A crystal of required band gap, sought among crystals that contain tin

The 11 crystals that contain tin considered here are calculated one at a time with PBE0@PBE in GPAW 26.7.0, until one gives a band gap of 6.0 eV within 0.2 eV. Structural relaxation had been carried out earlier with PBE. The mean atomic mass of each candidate is already known and is listed below.

```
candidate           structure  mean atomic mass (u)
CsSnI3                 P4/mbm                   126
Sn2PbTe2Se             P2_1/m                   130
HfSiSnO6                   P2                    47
ZnSnF6                     Pm                    37
CdSnO3                    R-3                    56
CsKSnH6O6                  R3                    26
GeSn2N4                 I-42d                    52
CdSi2SnO7                  C2                    36
RbSnBr3      cubic perovskite                    89
K4Si9Sn3P12                Pm                    41
SiSnCO6                    P2                    28
```

Earlier results for crystals that contain tin show that those with a higher mean atomic mass mostly have a smaller band gap. This guides the choice of candidate.

The search begins with GeSn2N4, which gives 2.0 eV.

The result falls short of the target. The next candidate is therefore CsKSnH6O6, whose mean atomic mass is lower at 26 u, and it yields 5.9 eV.

This crystal meets the target within the tolerance and is the one sought, found after two runs.